HfSi (Pnma): finding the thickness of a film with (001) faces that gives a chosen density of states near the Fermi level

For HfSi (Pnma), the density of states near the Fermi level depends on the thickness of a film with (001) faces. Runs with PBEsol in FLEUR are used to find where it equals 0.607 states/eV per atom, within 0.006 states/eV per atom. The settings open to calculation are 7.8, 10.4, 13 and 15.6 Å.

At 10.4 Å, the calculation yields 0.623 states/eV per atom. With the value above the target, a probe at 7.8 Å follows. It returns 0.777 states/eV per atom. That step took the result in the wrong direction. At 15.6 Å, on the opposite side, the value is 0.548 states/eV per atom. The results at 10.4 Å and 15.6 Å bracket the target. A run at 13 Å, which lies between them, yields 0.608 states/eV per atom. This lies within the tolerance. The search ends here.